The share of Zn replaced by Mg is sought at which ZnSiN2 (R3m) has a lattice parameter c of 15.557 Å, within 0.020 Å, using calculations with PBE+D3(BJ) in GPAW. Runs could be performed at 0, 33.3, 66.7 and 100 % and at no other settings.

The first run, at 33.3 %, gives 15.700 Å. This is too high, and a single run does not show which way to go, so a second run is made at 0 %. It gives 15.545 Å. The result meets the target of 15.557 Å within the tolerance, so the search stops here. By interpolation between the runs, the setting for exactly 15.557 Å is about 2.6 %.